The question addressed by these PBEsol calculations in ABINIT is at which thickness of a film with (111) faces the band gap of Mg2Ge (antifluorite) equals 0.66 eV, within a tolerance of 0.02 eV. Only the settings 7.3, 11, 14.7 and 18.4 Å were available for the runs.

Starting from 18.4 Å, the first result is 0.32 eV. The opening run sat at one end of the available settings, and the value it produced was too low. The remaining candidates all lie on one side, so 14.7 Å comes next. Its result is 0.38 eV.

The direction was correct, but the step fell short. Continuing to 11 Å gives 0.48 eV. The result moved toward the target without reaching it, and we continue to 7.3 Å, which yields 0.67 eV. This is within the tolerance of the target, so the search ends here.

The table below lists all runs described above, in the order in which they were made.

```
thickness (Å)	band gap (eV)
18.4	0.32
14.7	0.38
11	0.48
7.3	0.67
```